## Finding a suitable maximum zone-centre phonon frequency without LO shift among crystals of space group Fm-3m

Using PBE in VASP, we calculate the maximum zone-centre phonon frequency without LO shift of 10 crystals of space group Fm-3m one at a time until one reaches 373 cm⁻¹, within 30 cm⁻¹. The mean nearest-neighbour distance of every candidate is already known from earlier calculations and is collected below.

| candidate | mean nearest-neighbour distance (Å) |
|---|---|
| Mg7Mn | 3.12 |
| Ag3Mo | 2.82 |
| Cs2TiCl6 | 2.67 |
| Ba2YBiO6 | 2.32 |
| Sr2TaAlO6 | 2.11 |
| Cs2LiInBr6 | 2.97 |
| K2NbSbO6 | 2.17 |
| GaPb2BiO6 | 2.19 |
| Mg2HfTiO6 | 2.11 |
| AlFe3 | 2.49 |

Earlier results give a useful pointer here: among crystals of space group Fm-3m, those with a larger mean nearest-neighbour distance tend, in most cases, to have a lower maximum zone-centre phonon frequency without LO shift. The first candidate is K2NbSbO6, and its maximum zone-centre phonon frequency without LO shift comes out as 815 cm⁻¹. This is too high, so a crystal with a larger mean nearest-neighbour distance is chosen next: Ag3Mo, with a mean nearest-neighbour distance of 2.82 Å. It gives 165 cm⁻¹. A straight line through the last two results puts the target at a mean nearest-neighbour distance of about 2.61 Å. Among the remaining candidates, Cs2TiCl6 comes nearest, at 2.67 Å, and it gives 312 cm⁻¹. From a linear estimate based on the last two results, the target should lie at a mean nearest-neighbour distance near 2.61 Å. The nearest remaining candidate, AlFe3 at 2.49 Å, gives 352 cm⁻¹. Since this result falls within the tolerance, this is the crystal that was sought, found after four runs.